To find which of 8 crystals of space group P3m1 has a Young's modulus of 140.3 GPa within 2.0 GPa, I calculated the Young's modulus for one candidate at a time with PBEsol in the unnamed plane-wave code. Here are the volumes per atom of the candidates, taken from calculations done before:

```
candidate        volume per atom (Å³)
Nb3VCN3                        10.264
Ba2Sr3Ta2Nb2O15                13.529
AlIn5N6                        14.630
CuAg2Ru                        14.520
CuAuPd2                        14.510
ScIn5N6                        15.235
Zn3Te2Se                       26.029
InNiAuSn                       19.205
```

Earlier results for crystals of space group P3m1 show that those with a larger volume per atom mostly have a lower Young's modulus. That is a useful guide when choosing the next candidate.

I started with CuAuPd2, which gives 149.0 GPa.

We are above the target, so I chose AlIn5N6, which has a larger volume per atom (14.630 Å³). The calculation gives 153.0 GPa.

The result for AlIn5N6 moved away from the target. The volume per atom is a guide here, not the whole story. To bring the value down, the next candidate needs a larger volume per atom. That is ScIn5N6, with 15.235 Å³, which gives 139.1 GPa.

So this crystal is the one, found after three runs.